For AlRu (CsCl type), find the strain along [001] under uniaxial stress at which the mean nearest-neighbour distance comes to 2.5769 Å within 0.0005 Å. Each run is a calculation with PBEsol in GPAW 26.7.0. The setting must be one of -3.6, -2.4, -1.2 and 0 %, as no other runs are possible.

To begin, 0 % is tried, giving 2.5805 Å. The value so far is too high. Since stretching a crystal usually moves its atoms apart, the next setting is -1.2 %, which gives 2.5769 Å. That result is close enough to the target of 2.5769 Å, and the search stops after two runs.